Among 11 manganese-doped crystals that contain silicon, we look for one with a change in volume per atom of 0.5 %, within 0.1 %. We calculate candidates one by one with PBEsol in VASP.

The table lists the distance to the site's neighbours of every candidate, taken from earlier calculations.

```
candidate	crystal structure	defect	mean distance to neighbours (Å)
CoNiSi4	P4/mmm	Mn-doped, cell of 24 atoms	2.3013
TiVSi2	Cmmm	Mn-doped, cell of 32 atoms	2.6244
IrSi	P2_13	Mn-doped, cell of 32 atoms	2.6713
Co3NiSi8	Pm-3m	Mn-doped, cell of 24 atoms	2.3125
FeCo2Si	Heusler	Mn-doped, cell of 32 atoms	2.4238
CoNi3Si8	Pmmm	Mn-doped, cell of 24 atoms	2.3043
ReSi	P2_13	Mn-doped, cell of 32 atoms	2.6812
SiC	P6_3mc	Mn-doped, cell of 32 atoms	1.9354
W3MoSi8	P2/m	Mn-doped, cell of 24 atoms	2.5569
Sc5Si3	P6_3/mcm	Mn-doped, cell of 32 atoms	3.1653
ZrCo2Si2	I4/mmm	Mn-doped, cell of 25 atoms	2.2281
```

Among manganese-doped crystals that contain silicon, a larger distance to the site's neighbours mostly goes with a smaller change in volume per atom, according to earlier results. This guides our next pick.

1. For Mn-doped CoNi3Si8, our first candidate, the change in volume per atom is 0.0 %.
2. The result falls short, so we pick Mn-doped ZrCo2Si2, whose distance to the site's neighbours is smaller at 2.2281 Å. We obtain 0.6 %.

With this crystal the search is complete after two runs, since it is the one we are looking for.